# Finding the biaxial strain in the (010) plane that gives TiTaWMo (Cmm2) a target density

Goal: a density of 13.12 g/cm³ (tolerance 0.02 g/cm³) for TiTaWMo (Cmm2), by adjusting the biaxial strain in the (010) plane. Method: PET-OMAD-S in UPET 0.3.1. Calculations can be carried out at -1.6, -0.8, 0, +0.8 and +1.6 % and at no other setting.

Starting point: 0 %, result 13.20 g/cm³. The value so far is too high. Since stretching a crystal usually lowers its density, I moved to +1.6 %, which gave 13.04 g/cm³. From a straight line through the last two runs I expected the target near +0.80 %. The run at +0.8 %, the nearest setting, gave 13.12 g/cm³. The result lies within the tolerance of the target, so no further runs are needed.